### Screening of crystals of space group Cmme for a target value of formation energy

This search concerns 13 crystals of space group Cmme, of which one with a formation energy within 0.07 eV/atom of -1.50 eV/atom is to be found. Each candidate is evaluated separately in GPAW with PBE. The mean atomic mass of each candidate is already known and is listed below.

| candidate | mean atomic mass (u) |
|---|---|
| ScGeSbSe4 | 79 |
| YSc2AlN4 | 33 |
| Sc2GeTe4 | 96 |
| Cd3SbP | 98 |
| InAuSe | 130 |
| Al2CuRu | 55 |
| Mg2ZnSiO5 | 25 |
| ScGeSbTe4 | 107 |
| Pb2ClOF | 97 |
| Cd3BiSb | 134 |
| ScGeSbS4 | 53 |
| TiMoSi4 | 43 |
| Zn3AsP | 60 |

Among crystals of space group Cmme, a higher mean atomic mass has mostly been found together with a higher formation energy in earlier results, and the search is guided accordingly. Starting with ScGeSbTe4, a value of -0.38 eV/atom was obtained. As the last result is too high, Al2CuRu, with a lower mean atomic mass (55 u), was calculated next and gave -0.48 eV/atom. Since the value was above the target, Mg2ZnSiO5 was tried next, with a lower mean atomic mass of 25 u. The result was -2.38 eV/atom. A linear estimate from the last two points places the target near a mean atomic mass of 39 u. The closest remaining candidate is TiMoSi4, at 43 u, which yielded -0.44 eV/atom. A straight line through the last two results put the target at a mean atomic mass of about 33 u. Of the remaining candidates, YSc2AlN4 came nearest (33 u) and gave -1.48 eV/atom. The result lies within the tolerance, and the crystal is taken as the one that was looked for.